Strain along [100] under uniaxial stress and the band gap of Hf2GeSnO8 (Immm)

The question addressed here is at which strain along [100] under uniaxial stress the band gap of Hf2GeSnO8 (Immm) comes to 1.86 eV within 0.01 eV. Calculations with PBEsol in VASP provide the answer. Runs can be carried out at -2.4, -1.2, 0, +1.2 and +2.4 %, and at no other setting.

A first calculation at 0 % yields 1.98 eV. The result lies above the target. Since one run alone does not indicate the direction, a second run follows at +2.4 %, giving 1.86 eV. This value lies within the tolerance of the target, so the search stops here.